Finding the biaxial strain in the (100) plane that gives AgGaS2 (I-42d) the wanted density

This entry searches for the biaxial strain in the (100) plane at which the density of AgGaS2 (I-42d) is 4.637 g/cm³, allowing 0.005 g/cm³. r2SCAN calculations in VASP supply the values. The calculations can be set up at 0, +1.2, +2.4 and +3.6 %, and at no other settings.

The run at +2.4 % comes out at 4.601 g/cm³. So far the result is too low. It is known that stretching a crystal usually lowers its density. That points to 0 % as the next setting, and it gives 4.670 g/cm³. From the last two runs, a linear estimate gives +1.1 %. The closest setting available is +1.2 %, and it gives 4.634 g/cm³. That is close enough to the target of 4.637 g/cm³, and the search stops after three runs.